Searching among crystals of space group C2/m for a particular Fermi velocity

Which of 14 crystals of space group C2/m has a Fermi velocity of 12.19 ×10⁵ m/s, within 0.30 ×10⁵ m/s? I calculated the Fermi velocity with PBEsol in SIESTA, one candidate at a time. I started from the known mean atomic mass of each candidate:

\begin{tabular}{lr}
\hline
candidate & mean atomic mass (u) \\
\hline
MgPb & 115.75 \\
AgAu3 & 174.69 \\
GaPb & 138.46 \\
AuSe & 137.97 \\
Ta2Br & 147.27 \\
Ta2I & 162.93 \\
Fe2PdPt & 103.30 \\
Ti2SiGe & 49.11 \\
CoCu & 61.24 \\
CuRu & 82.31 \\
BaSb2 & 126.95 \\
Ni2PdPt & 104.72 \\
NbWMo2 & 117.16 \\
CoNi3 & 58.75 \\
\hline
\end{tabular}

To pick the next candidate, I leaned on a pattern seen in earlier results for crystals of space group C2/m: where the mean atomic mass is higher, the Fermi velocity is mostly higher as well. I started with AuSe, which gives 5.18 ×10⁵ m/s. Falling short of the target, I turned to a crystal with a higher mean atomic mass, AgAu3 at 174.69 u. It gives 12.37 ×10⁵ m/s. So this is the crystal the search was meant to find.